The share of Te replaced by Se at which the formation energy of GaInTe2 (P2/m) reaches -0.4054 eV/atom, within 0.0080 eV/atom, was sought by calculations at the PBE level with GPAW 26.7.0. Calculations can be performed only at the following settings: 0, 16.7, 50, 83.3 and 100 %.

A first calculation was made at 83.3 %, yielding -0.3721 eV/atom.
The first value lies above the target. To establish which way to proceed, a second run was carried out at 100 %. The result was -0.4083 eV/atom.
This lies within the tolerance, and the search is ended.